To locate the biaxial strain in the (001) plane at which AlGa5P6 (C222) attains an electronic permittivity of 10.23 within 0.01, we performed PBEsol calculations in the unnamed code at several settings. The setup permits computations at -2.4, -1.2, 0 and +1.2 %, and no further settings are included in the series.

The search opens with a run at +1.2 %, which gives 10.33. The extreme setting used in the first run produced a value that was too high, which leaves only one side of the range open. The run with 0 % follows and gives 10.23. The target of 10.23 is thus met within the tolerance, which concludes the search.